### Crystals of space group I-4: which one has the wanted Debye temperature

Which of 17 crystals of space group I-4 has a Debye temperature of 186 K, within 8 K? Candidates are calculated one at a time with PET-OMAD-S using UPET 0.3.1. Each candidate has a known volume per atom from previous calculations. The table shows these values.

\begin{tabular}{lr}
\hline
candidate & volume per atom (Å³) \\
\hline
In2HgSe4 & 28.232 \\
Al2CdSe4 & 25.296 \\
GeSnSe4 & 28.087 \\
BPSe4 & 22.160 \\
AlPO4 & 15.791 \\
Zn2SiSnSb4 & 28.952 \\
Tl2CdTe4 & 35.013 \\
NaGaSnS4 & 25.651 \\
TiZnCdSe4 & 25.292 \\
NaSrLiGeS4 & 21.666 \\
SrMo2PbO8 & 14.545 \\
BaMo2PbO8 & 15.579 \\
AlInCu2Se4 & 22.657 \\
AlGaAg2S4 & 20.816 \\
GaPO4 & 15.104 \\
CdSO4 & 17.823 \\
CaMo2PbO8 & 13.750 \\
\hline
\end{tabular}

Among crystals of space group I-4, a larger volume per atom usually goes with a lower Debye temperature. The search uses this to pick the next candidate.

The first crystal tried is In2HgSe4, with a Debye temperature of 176 K. This lies below the target. Next is GeSnSe4, whose volume per atom is smaller, at 28.087 Å³. Its result is 146 K. This goes against the rule of thumb. GeSnSe4 moved the result away from the target. Factors other than the volume per atom play a part. Since the value fell short of the target, TiZnCdSe4, with its smaller volume per atom of 25.292 Å³, was taken next, giving 180 K. The result is within the tolerance of the target. This crystal is the answer, found after three runs.